This entry tracks a search for the share of Pt replaced by Pd that brings the maximum zone-centre vibration frequency of TiPtGe (half-Heusler) to 271.5 cm⁻¹, within 1.0 cm⁻¹, using PBEsol calculations in the unnamed plane-wave code. Calculations are available only at the following settings: 0, 25, 50, 75 and 100 %.

At 75 %, the starting point, the result is 280.8 cm⁻¹. The result lies above the target. To learn which way to move, a second run was made at 50 %, and it gives 286.4 cm⁻¹. That step took the value the wrong way. A run on the other side, at 100 %, yields 271.2 cm⁻¹. That meets the target within the tolerance, which ends the search after three runs. Interpolation between the runs gives about 99.2 % as the setting for exactly 271.5 cm⁻¹.